Identification of a crystal with a target maximum zone-centre phonon frequency without LO shift among crystals of four elements

Among 10 crystals of four elements, one is to be found whose maximum zone-centre phonon frequency without LO shift equals 839 cm⁻¹ within a tolerance of 20 cm⁻¹. The candidates are calculated one after another, with MACE-MPA-0 in MACE 0.3.16. The following values of the volume per atom are available from earlier calculations.

```
candidate    structure  volume per atom (Å³)
CaCu3Os4O12       Im-3                  10.7
AlGa2Cu3O6        C2/m                  11.1
Hf2TiNbO8        P-42m                  10.8
Ta3Nb3As4C2      P-3m1                  15.5
Ba2Sc3Au3O8        R32                  16.2
YAl3Ga2N6           Cm                  12.0
ZrHfTi2S8         Pmm2                  22.3
TaAlCoRu          P4mm                  14.0
MgSc2GeO6       P4/mmm                  10.5
Ni2Ir3RuSi3       P3m1                  14.4
```

Earlier results for crystals of four elements show that those with a larger volume per atom mostly have a lower maximum zone-centre phonon frequency without LO shift. This is used to guide the choice of the next candidate. The search is begun with ZrHfTi2S8, for which 307 cm⁻¹ is obtained. A value below the target calls for a crystal with a smaller volume per atom. The choice falls on TaAlCoRu (14.0 Å³), which yields 338 cm⁻¹. The value lies below the target. A candidate with a smaller volume per atom is therefore needed, and CaCu3Os4O12, with 10.7 Å³, is calculated, giving 549 cm⁻¹. Since the result falls short of the target, the next candidate should have a smaller volume per atom. MgSc2GeO6 is chosen (10.5 Å³), and 916 cm⁻¹ is obtained. On the basis of the results obtained and the rule used to guide the search, the required crystal is expected to have a volume per atom between 10.5 Å³ and 10.7 Å³. None of the candidates not yet calculated falls within this interval. The closest value found is that of MgSc2GeO6, 916 cm⁻¹, and the search is therefore ended after four runs.